The goal is a transverse speed of sound of 1.5 km/s, within 0.1 km/s. The candidates are 9 crystals of space group Pm-3m. We calculate them one after the other with PBE, using Quantum ESPRESSO.

For each candidate, the volume per atom is known from earlier work. Here are the values.

```json
[
  {"candidate": "ScRu3C", "volume per atom (Å³)": 13.519},
  {"candidate": "Hf3CrN4", "volume per atom (Å³)": 11.291},
  {"candidate": "LuY3N4", "volume per atom (Å³)": 14.397},
  {"candidate": "Rb8Se3S", "volume per atom (Å³)": 43.380},
  {"candidate": "Ca3GeAs", "volume per atom (Å³)": 33.249},
  {"candidate": "Pb4TeSe3", "volume per atom (Å³)": 31.458},
  {"candidate": "La3PbC", "volume per atom (Å³)": 28.880},
  {"candidate": "NaLi3H4", "volume per atom (Å³)": 9.822},
  {"candidate": "Y4PN3", "volume per atom (Å³)": 16.936}
]
```

We use a trend from earlier results. In crystals of space group Pm-3m, a larger volume per atom usually comes with a lower transverse speed of sound.

The first candidate is ScRu3C. The calculation gives 4.0 km/s. This is too high. So we pick a crystal with a larger volume per atom: Ca3GeAs, with 33.249 Å³. It gives 2.7 km/s. The value is above the target. So the next crystal should have a larger volume per atom. Rb8Se3S has 43.380 Å³, and it gives 1.5 km/s. This is the crystal we were looking for.